The task was to find the strain along [001] under uniaxial stress that brought the mean nearest-neighbour distance of ZnS (zinc blende) to 2.3050 Å, within 0.0006 Å. Calculations were done with LDA in SIESTA. The available runs covered -3, -1.5, 0, +1.5 and +3 % and no other settings.

We started at +3 %, which gave 2.3158 Å. The value was too high. Since stretching a crystal usually moves its atoms apart, the next run used 0 %, which gave 2.3092 Å. A straight line through the last two runs reached the target at about −1.9 %. The nearest available setting was −1.5 %, which gave 2.3067 Å. Following a straight line through the previous two runs to about −2.5 %, we ran at the nearest setting, −3 %, and obtained 2.3047 Å. It was within the tolerance, so the search stopped there.